Problem: from 9 films with (100) faces, find a crystal with a minimum direct gap of 2.63 eV (tolerance 0.06 eV). The minimum direct gap is computed with PBEsol in Quantum ESPRESSO 7.5 for one candidate at a time.

Earlier calculations give the following values of mean nearest-neighbour distance for the candidates.

```
candidate       crystal structure    film  mean nearest-neighbour distance (Å)
ZnSiN2(100)                Pna2_1   5.2 Å                               1.7186
ZrTiO4(100)                 I-4m2   3.9 Å                               1.8936
GaIn4P5(100)                 Imm2   4.1 Å                               2.4115
ZnSb2O6(100)             P4_2/mnm   4.7 Å                               1.9342
Hf3SiO8(100)                 Cmmm   9.9 Å                               1.9042
SrZnNF(100)                P4/nmm   3.7 Å                               2.1854
HfSnO4(100)                  Cmmm  13.5 Å                               2.0210
Al3In2As5(100)              I-4m2   4.1 Å                               2.4495
Sr2TiSnO6(100)               I4/m   5.6 Å                               2.0016
```

For films with (100) faces, earlier results suggest that a larger mean nearest-neighbour distance usually comes with a smaller minimum direct gap, so the choice follows that trend.

1. The first candidate is HfSnO4(100). Its minimum direct gap comes out as 1.57 eV.
2. The result is below the target. The next candidate should have a smaller mean nearest-neighbour distance, and ZrTiO4(100) (mean nearest-neighbour distance 1.8936 Å) gives 3.96 eV.
3. A linear estimate places the target near a mean nearest-neighbour distance of 1.9645 Å. The next candidate is ZnSb2O6(100) (1.9342 Å), the closest of those remaining, with a result of 1.67 eV.
4. The value is too low. Moving to a smaller mean nearest-neighbour distance, we calculate Hf3SiO8(100), whose mean nearest-neighbour distance is 1.9042 Å, and obtain 1.84 eV.

The search ends here without a result. According to the results so far and the rule that guided the search, the mean nearest-neighbour distance of the wanted crystal should lie in the interval from 1.8936 Å to 1.9042 Å. No untried candidate has a mean nearest-neighbour distance in that interval. The closest value, 1.84 eV, belongs to Hf3SiO8(100).